Searching among point defects in crystals that contain gallium for a chosen maximum gap near the Fermi level

The search here runs through 10 point defects in crystals that contain gallium, looking for a maximum gap near the Fermi level of 3.31 eV within 0.10 eV. Each candidate is calculated in turn with HSE06, using the unnamed plane-wave code.

For every candidate, the distance to the site's neighbours is known from previous calculations:

| candidate | crystal structure | defect | mean distance to neighbours (Å) |
|---|---|---|---|
| Ga4SnSb2Te | I-42m | P-doped, cell of 32 atoms | 2.4281 |
| NbGaO4 | C2/m | 16.7% Zn | 2.1327 |
| SrGa2Te4 | Cccm | Ag-doped, cell of 28 atoms | 3.6502 |
| Ga2TeSe2 | I4_1md | Ge-doped, cell of 40 atoms | 2.6101 |
| ZnGa2O4 | spinel | B-doped, cell of 56 atoms | 1.5695 |
| Ga4CdSb4Se | R3m | Sn-doped, cell of 30 atoms | 2.6379 |
| GaSb | zinc blende | 6.25% Ag | 2.6883 |
| InGaZnO4 | R3m | As-doped, cell of 28 atoms | 2.2549 |
| Ga5InBAs7 | R3m | 5% Be | 2.2830 |
| GaInCuAgTe4 | I-4 | 12.5% Hg | 2.7996 |

For point defects in crystals that contain gallium, earlier calculations suggest that the maximum gap near the Fermi level is mostly smaller when the distance to the site's neighbours is larger. The choice of candidates follows that trend. To begin, GaInCuAgTe4 with 12.5% Hg is calculated. Its maximum gap near the Fermi level is 0.99 eV. Below the target, then. Next in line is NbGaO4 with 16.7% Zn, chosen for its smaller distance to the site's neighbours of 2.1327 Å, and it gives 3.37 eV. This is the crystal the search was looking for, found after two runs.